The question was which of 9 crystals that contain aluminium had a formation energy of -1.3037 eV/atom, within 0.0500 eV/atom. I calculated the formation energy for one candidate at a time with PBE in SIESTA.

For each candidate, the volume per atom from earlier calculations is shown in the table.

```
candidate	structure	volume per atom (Å³)
Al8Co2NiPt	P422	14.8
NbAlW	P-6m2	17.0
Al3GaIn2Sb6	P3m1	32.4
Mg5Al	P2/m	21.7
AlCd2AgO4	P2/m	12.5
Sc2AlInN4	R3m	11.2
AlIn4BAs6	C222	25.9
Al2NiRu	P4mm	12.9
AlAgPtRu2	I4mm	15.0
```

In earlier results for crystals that contain aluminium, the formation energy was mostly higher when the volume per atom was larger, which I used to pick the next candidate. The search began with Al3GaIn2Sb6, for which I got -0.1401 eV/atom. Since the value was too high, I went for NbAlW, with a smaller volume per atom of 17.0 Å³. It came out at 0.1481 eV/atom. The step to NbAlW led away from the target, against expectation, so the volume per atom did not tell the whole story. The search continued. Since the value was too high, I went for Sc2AlInN4, with a smaller volume per atom of 11.2 Å³. It came out at -1.2910 eV/atom. That was within the tolerance of the target, so this crystal was the one I was looking for.